The study seeks the share of La replaced by Y at which La (fcc) has a longitudinal speed of sound of 3.940 km/s, within 0.040 km/s. We run PBEsol in VASP to find it. Runs are available at 25, 50, 75 and 100 % and at no other setting.

At 25 %, the first calculation yields 3.075 km/s.

Because the first run sits at an extreme setting and falls short of the target, every remaining candidate lies on one side of it. The next run uses 75 % and yields 3.498 km/s.

The step helps but not enough. A run further on, at 100 %, returns 3.931 km/s.

The result lies within the tolerance, which ends the search after three runs.